### Which of the crystals that contain arsenic has the wanted mean nearest-neighbour distance

The target is a mean nearest-neighbour distance of 2.276 Å, within 0.010 Å. There are 9 crystals that contain arsenic to choose from. Candidates are calculated one by one, using LDA in CP2K 2026.2. For each candidate, the mean atomic mass is known in advance. It is shown below.

```
candidate     structure  mean atomic mass (u)
Ga7SbAs6          I-4m2                 75.67
Cd2AsI             P3m1                106.66
Al3AsP2            Imm2                 36.30
CaInAsO          P6_3mc                 61.45
GePbAsP             R3m                 96.43
CuAsF4             R-3m                 35.74
ZnSnAs2             R3m                 83.48
Ga2In4Sb3As3       P3m1                 99.06
GaIn2AsP2         I-4m2                 72.71
```

Earlier results for crystals that contain arsenic show a trend. Those with a higher mean atomic mass mostly have a larger mean nearest-neighbour distance. This guides the choice.

The first calculation is for CuAsF4. It gives a mean nearest-neighbour distance of 2.059 Å. The value falls short. So the search moves to a higher mean atomic mass. Next is GaIn2AsP2, with 72.71 u. It yields 2.467 Å. A linear estimate from the last two results gives a mean atomic mass of about 55.40 u. CaInAsO is nearest among those left. Its mean atomic mass is 61.45 u, and it gives 2.275 Å. That is close enough to 2.276 Å. So this crystal is the answer. It took three runs.